The formation energy of crystals that contain calcium and the selection of a candidate

The search covered 13 crystals that contain calcium, and the aim was a formation energy of −1.5414 eV/atom, within 0.0900 eV/atom. The formation energy was obtained for each candidate in turn with SevenNet-0 in SevenNet.

For every candidate, the mean atomic mass had been known beforehand. The values are given below.

| candidate | mean atomic mass (u) |
|---|---|
| Ca2TiSbO6 (P4/mmm) | 35 |
| Ba3Ca3InBiO2 (P-4m2) | 89 |
| CaZr2PbO6 (Amm2) | 53 |
| Ca2ScNbO6 (P4/mmm) | 31 |
| CaGeS2 (R-3m) | 44 |
| Ca2ZrTiO6 (Fm-3m) | 32 |
| CaNb2Se6 (P4_2/mnm) | 78 |
| Ca2NbBiO6 (Pmm2) | 48 |
| SrCaTiSnO6 (I-4) | 39 |
| Ba2SrCaZr4O12 (I4/mmm) | 48 |
| Ca3MgO4 (P4/mmm) | 26 |
| CaPt6B2 (P6/mmm) | 137 |
| Ca3PbO (Pm-3m) | 69 |

For crystals that contain calcium, earlier work had found that the formation energy tended to be higher when the mean atomic mass was higher. This served as a guide in choosing candidates.

For Ca2TiSbO6, the first candidate, the formation energy was −2.4737 eV/atom. As the value was below the target, Ca3PbO was calculated next, having a higher mean atomic mass, 69 u. It gave −1.5658 eV/atom. It was thus the crystal that had been looked for, with a result matching the target of −1.5414 eV/atom.